Question: for which strain along [010] under uniaxial stress is the volume per atom of HfTiO4 (P2_1/m) equal to 10.60 Å³, within 0.01 Å³? I settle it with calculations at the PBEsol level in VASP 6.6.1. Only the following settings can be computed: 0, +1.2, +2.4 and +3.6 %.

The first run, at +3.6 %, gives 10.74 Å³. The result is too high. I know that stretching a crystal usually gives it more volume, so the next setting is +2.4 %. It gives 10.67 Å³. I draw a straight line through the last two results. It meets the target near +1.2 %, so I run at +1.2 %, the closest setting, and get 10.59 Å³. This is within the tolerance, so the search ends here after three runs.